Among 12 crystals of space group R-3m, the one with a maximum zone-centre phonon frequency without LO shift of 737.40 cm⁻¹ is to be found, to within 30.00 cm⁻¹. The candidates are calculated one at a time in UPET with PET-OMat-S+D3(BJ). The table below gives the bulk modulus for each candidate, as obtained in earlier calculations.

```
candidate,bulk modulus (GPa)
ZnSiN2,258
CsPt2Te3,24
Ti3Si3N8,249
Bi2Se3,39
Bi2S3,36
Sc3In2N5,187
Zr3Si3N8,219
TaVO4,252
Bi2Te3,41
Sb2S3,39
BaNb2P2O11,80
Ba2PI,27
```

For crystals of space group R-3m, the bulk modulus and the maximum zone-centre phonon frequency without LO shift have mostly risen together in earlier results: a higher bulk modulus went with a higher maximum zone-centre phonon frequency without LO shift. The next candidate is chosen on this basis.

First, TaVO4 is calculated, and a value of 678.95 cm⁻¹ is found. A higher bulk modulus should bring the value up, so ZnSiN2 is chosen, with 258 GPa. Its result is 734.06 cm⁻¹. The target, 737.40 cm⁻¹, is met within the tolerance, so the search ends with this crystal after two runs.